Which of 11 crystals that contain cobalt has a longitudinal speed of sound of 5.357 km/s, within 0.050 km/s? You calculate the longitudinal speed of sound for one candidate at a time with SevenNet-0 in SevenNet 0.13.0. Previous calculations supply the mean nearest-neighbour distance of all candidates, listed below.

```
candidate	structure	mean nearest-neighbour distance (Å)
Fe3Co4Ni4Pt	Pmm2	2.4809
Fe2CoNi	Pmm2	2.5114
CoCu	P2/m	2.4754
Co4Se7S	R3	2.3937
Mn2Co3Ni3	P4mm	2.4939
Fe2CoPt	Cmmm	2.5792
MnFe2CoNi4	Pmmm	2.4656
Na3TiCo2O6	C2/m	2.1055
Co2Cu4PdPt	P4mm	2.5279
Co2Cu2AgAuSn2	Pmmm	2.7068
CoNiCu2	I-4m2	2.5165
```

Among crystals that contain cobalt, those with a larger mean nearest-neighbour distance mostly have a lower longitudinal speed of sound in earlier results, and this guides our choice.

For Mn2Co3Ni3, the first candidate, you obtain 4.456 km/s. To raise the value, you take Na3TiCo2O6, with a smaller mean nearest-neighbour distance (2.1055 Å), and obtain 5.386 km/s. The value is close enough to 5.357 km/s, so this crystal is the answer.